Among 10 crystals that contain nitrogen, I searched for one with a Debye temperature of 523 K, within 20 K. The calculations used PET-MAD-S 1.6 in UPET 0.3.1, one candidate per run.

The volume per atom of every candidate is already known from earlier calculations. I have listed them below.

```
candidate    structure  volume per atom (Å³)
Zr3Hf3C4N2        P321                12.463
InN           wurtzite                15.545
AlGa5As2N4        P3m1                14.534
Ti4NbRuC3N3         Pm                10.133
TaNbN             P31m                13.427
Zr4HfN5           R-3m                12.066
AlN           wurtzite                10.407
Al4GaN5           R-3m                 8.466
Hf3C2N          I4/mmm                12.198
Ti2W3CN4          P3m1                10.035
```

I went by a trend seen in earlier results for crystals that contain nitrogen. Those with a larger volume per atom mostly have a lower Debye temperature. The first candidate is Ti4NbRuC3N3. Its Debye temperature comes out as 722 K. The result is above the target. I moved to a crystal with a larger volume per atom, Zr4HfN5 with 12.066 Å³. It comes out at 568 K. A straight line through the last two points suggests a volume per atom of about 12.631 Å³. So I took Zr3Hf3C4N2, at 12.463 Å³, the closest remaining match. That gives 534 K. That matches the target of 523 K. The search ends with this crystal, after three runs.